## Tuning the change in volume per atom of MnCdFePb (P4mm) by pressure

We searched for the pressure that brings the change in volume per atom of MnCdFePb (P4mm) to -1.85 % within 0.20 %, calculating each setting with PBEsol in VASP 6.6.1. Calculations are available only at 1.5, 3, 4.5 and 6 GPa, so the answer is limited to these settings.

The search began at 3 GPa, where the value is -3.36 %. Since the value is too low and one run cannot tell which way to go, we checked 6 GPa as well and found -6.22 %. A straight line through the last two runs reaches the target at about 1.4 GPa. The nearest available setting is 1.5 GPa, which gives -1.73 %. This lies within the tolerance around the target of -1.85 %, so the search ends after three runs.